PBE calculations in VASP locate the pressure that gives LiScF4 (R-3m) a density of 3.195 g/cm³, within 0.020 g/cm³. The setup permits calculations at 0, 2.5, 5 and 7.5 GPa and at no other settings.

We start at 0 GPa and obtain 3.080 g/cm³. The current result is too low, and pressure raises the density. The search therefore tries 2.5 GPa next and obtains 3.198 g/cm³. That meets the target of 3.195 g/cm³ within the tolerance, and the search stops. Interpolating between the runs, exactly 3.195 g/cm³ would occur at about 2.44 GPa.